## Which share of Se replaced by S gives GeSe2 (I-42d) the mean nearest-neighbour distance we want?

Using PBEsol in GPAW, I look for the share of Se replaced by S at which the mean nearest-neighbour distance of GeSe2 (I-42d) equals 2.238 Å, within 0.007 Å. Keep in mind that the calculations cover just 0, 25, 50, 75 and 100 %. Values in between were not computed.

I begin with 75 %, which yields 2.261 Å. Since the result is too high and one run shows no direction, I add a run at 50 %. It gives 2.287 Å. A straight line through the last two runs reaches the target at about 97 %. The nearest setting available is 100 %, and it gives 2.236 Å. Close enough: the search finishes here, after three runs in total.